Search for a prescribed formation energy among crystals of three elements

PBEsol calculations in Quantum ESPRESSO 7.5, one candidate at a time, are used to find which of 12 crystals of three elements reaches a formation energy of -0.2880 eV/atom within 0.0500 eV/atom.

The mean nearest-neighbour distance of each candidate is known from earlier calculations, as listed below.

| candidate | structure | mean nearest-neighbour distance (Å) |
|---|---|---|
| Mg2Cd3O5 | Imm2 | 2.04 |
| Al3As2N | Cmc2_1 | 2.10 |
| AlAsN2 | P3m1 | 1.91 |
| SrAu4P2 | R-3m | 2.63 |
| CuCrO2 | R-3m | 1.87 |
| RbK3H4 | Pm-3m | 2.84 |
| HfCrN2 | Pmm2 | 2.11 |
| YMgRu | Cmcm | 2.75 |
| AlCu2Mo | F-43m | 2.58 |
| InAgO | C2/m | 2.13 |
| TiMoGe | P-62m | 2.58 |
| Cd5SeS4 | R3m | 2.53 |

Among crystals of three elements, a larger mean nearest-neighbour distance has mostly gone with a higher formation energy in earlier results, and this guides the search.

InAgO is tried first, with a formation energy of -0.4135 eV/atom. To raise the result, the next candidate has a larger mean nearest-neighbour distance: Cd5SeS4 at 2.53 Å, yielding -0.6096 eV/atom. Cd5SeS4 departs from the expected trend, moving away from the target. Factors beyond the mean nearest-neighbour distance matter, and the search continues. Since the value lies below the target, we turn to YMgRu, whose mean nearest-neighbour distance is larger at 2.75 Å. It gives -0.0820 eV/atom. A straight line through the last two results puts the target at a mean nearest-neighbour distance of about 2.66 Å. Of the remaining candidates, SrAu4P2 (2.63 Å) comes nearest and gives -0.2945 eV/atom. This crystal meets the target of -0.2880 eV/atom, ending the search after four runs.